# Finding a given band gap among crystals of space group P3m1

Task: find which of 9 crystals of space group P3m1 has a band gap of 2.7 eV, within 0.1 eV. Band gap calculated one candidate at a time with PBE+SOC in VASP 6.6.1. Before the runs, all structures had been relaxed with PBEsol.

Candidates with their known mean atomic mass:

```json
[
  {"candidate": "GaIn2As3", "mean atomic mass (u)": 87},
  {"candidate": "YScAlN3", "mean atomic mass (u)": 34},
  {"candidate": "Si3Sn5", "mean atomic mass (u)": 85},
  {"candidate": "SiSn", "mean atomic mass (u)": 73},
  {"candidate": "GaIn2P3", "mean atomic mass (u)": 65},
  {"candidate": "GaIn2Sb3", "mean atomic mass (u)": 111},
  {"candidate": "ScAl2Ga3N6", "mean atomic mass (u)": 33},
  {"candidate": "YScGaN3", "mean atomic mass (u)": 41},
  {"candidate": "SiGe", "mean atomic mass (u)": 50}
]
```

The choice of candidates relies on earlier results for crystals of space group P3m1, in which a higher mean atomic mass has mostly come with a smaller band gap. First candidate: SiGe. Band gap: 0.4 eV. This is too low, so the next candidate has a lower mean atomic mass: ScAl2Ga3N6, with 33 u. It gives 2.7 eV. This crystal fits. No further candidates checked.